### Searching crystals that contain silicon for a target mean nearest-neighbour distance

The task: find one of 11 crystals that contain silicon whose mean nearest-neighbour distance is 1.9272 Å, within 0.0080 Å. We calculate candidates one by one with GFN1-xTB in tblite. Each candidate comes with a known mean atomic mass, listed below.

```
candidate      structure  mean atomic mass (u)
SiGe3              P-6m2                    61
Si7GeSn2             R3m                    51
Si3Ge2               R3m                    46
Si2GeSn             Fmm2                    62
Si6GeSn             P3m1                    45
Si3Ge10Sn3          Imm2                    73
Si2Sn       antifluorite                    58
SiGe4              I-4m2                    64
SiSn2               P3m1                    89
Si4GeSn3            P3m1                    68
Si5SnC4              R3m                    31
```

Earlier data on crystals that contain silicon show a trend. Those with a higher mean atomic mass mostly also have a larger mean nearest-neighbour distance. We let this trend guide the search.

We start with SiGe4. The result is 2.4895 Å. The result lies above the target. The next candidate needs a lower mean atomic mass. We take Si6GeSn (45 u) and get 2.4358 Å. This is too high. So we pick a crystal with a lower mean atomic mass: Si5SnC4, with 31 u. It gives 1.9237 Å. This crystal meets the target. No further calculation is needed.